Task: find the strain along [110] under uniaxial stress at which the lattice thermal conductivity at 300 K of SiC (zinc blende) reaches 455.83 W/(m K), within 3.00 W/(m K). Each trial is a PBEsol calculation in VASP. For this exercise, the available settings are limited to -2, -1, 0, +1 and +2 %.

A first calculation at 0 % yields 463.87 W/(m K).

At this point the result is too high, but one run cannot show the direction. A second run at +2 % yields 435.96 W/(m K).

From a linear estimate based on the last two runs, the target lies near +0.6 %. The closest setting we can use is +1 %, giving 457.37 W/(m K).

Since this is within the tolerance, no further runs are needed. In total the search took three runs.